The question is at which biaxial strain in the (0001) plane the strain normal to the plane of SrMg2Sb2 (P-3m1) reaches −0.630 %, within 0.100 %. We answer it with PET-OMat-S+D3(BJ) calculations in UPET. The available runs are at -2, -1, +1 and +2 % only.

Starting from +2 %, we obtain −1.343 %. The value so far is too low. Since a crystal that is stretched in a plane usually gets thinner across it, the next setting to try is −1 %, and it gives 0.807 %.

The linear estimate from the last two runs is about +1.0 %. The nearest setting we can use is +1 %: −0.691 %. That is within the tolerance, so the search stops here.